Target: a density of 7.15 g/cm³ for HfSe2 (CdI2 type), with a tolerance of 0.01 g/cm³. The setting to vary is the strain along [1-100] under uniaxial stress, and the calculations use HSE06+D3 in VASP. We can only run the calculations at 0, +1.5, +3 and +4.5 %.

We start at 0 % and get 7.30 g/cm³. The current value is too high. From physics, stretching a crystal usually lowers its density. That points us to +1.5 %, and the run gives 7.22 g/cm³. A straight line through the last two runs reaches the target at about +2.8 %. The nearest available setting is +3 %, which gives 7.15 g/cm³. The value lies within the tolerance of the target, so no further runs are needed.